### Finding the thickness of a film with (10-10) faces at which Li3P (P6_3/mmc) reaches a target ionisation energy

The question: at which thickness of a film with (10-10) faces does the ionisation energy of Li3P (P6_3/mmc) reach 4.16 eV, within 0.03 eV? We answer it with HSE06 calculations in VASP. Geometry: relaxed with PBEsol before the calculations shown here. The available settings are 3.6, 7.3, 10.9 and 14.6 Å. No other values can be run.

The first run is at 7.3 Å. It gives 4.04 eV.

The result lies below the target. To see which way to move, we run at 3.6 Å. The value there is 3.48 eV.

The change was in the wrong direction. We switch sides and run at 14.6 Å. It gives 4.17 eV.

This meets the target of 4.16 eV. The search took three runs.